**Mn3Fe5 (Cmm2): pressure required for a given lattice parameter a**

We look for the pressure at which Mn3Fe5 (Cmm2) has a lattice parameter a of 2.7434 Å, within 0.0020 Å. The runs use PBEsol in VASP 6.6.1. Runs can be carried out at 0, 3, 6, 9 and 12 GPa and at no other setting.

First run: 0 GPa, result 2.7611 Å. With the value too high, the next setting is chosen on the side indicated by physics: pressure usually shortens the lattice parameters. This gives 6 GPa, with the result 2.7432 Å. The deviation from the target 2.7434 Å is within the tolerance. The search ends here.